# Searching films with (010) faces that contain chlorine for a wanted surface energy

The task is to find, among 8 films with (010) faces that contain chlorine, one with a surface energy of 0.322 J/m² within 0.007 J/m². Each candidate is calculated in turn with PBEsol in Quantum ESPRESSO.

The mean nearest-neighbour distance of each candidate is known from earlier calculations:

```
candidate	crystal structure	film	mean nearest-neighbour distance (Å)
Li2AgCl3(010)	Immm	7.9 Å	2.525
Zn2NCl(010)	Pna2_1	3.6 Å	1.929
KClO3(010)	P2_1/m	8.4 Å	1.737
ZnCl2(010)	Pna2_1	15.6 Å	2.232
Na2MnCl4(010)	Pbam	17.6 Å	2.555
BaCSNCl(010)	P2_1/m	6.9 Å	1.960
PbCl2(010)	Pnma	9.0 Å	2.758
K3Na2Cl5(010)	Immm	6.1 Å	2.906
```

Since earlier results for films with (010) faces that contain chlorine mostly pair a larger mean nearest-neighbour distance with a lower surface energy, this trend directs the search. For ZnCl2(010), the first candidate, the calculation gives 0.268 J/m². The result lies below the target, so BaCSNCl(010), whose mean nearest-neighbour distance is smaller at 1.960 Å, is tried. It gives 0.318 J/m². Since this result meets the target within the tolerance, this crystal is the answer.